Which biaxial strain in the (001) plane gives Zn2TeS (P-4m2) a volume per atom of 23.37 Å³, within 0.03 Å³? To find out, we calculate the volume per atom with LDA in CP2K at several settings. Only the settings 0, +1.2, +2.4 and +3.6 % are open to calculation, and no values in between can be tried.

We begin at 0 % and obtain 22.79 Å³. So far the value is too low. Physics gives a clear hint here: stretching a crystal usually gives it more volume. Following that hint, we move to +1.2 % and obtain 23.00 Å³. By a straight-line estimate from the two latest runs, we need about +3.3 %. The closest setting is +3.6 %, which gives 23.39 Å³. The search is finished, since this value is close enough to 23.37 Å³. It took three runs.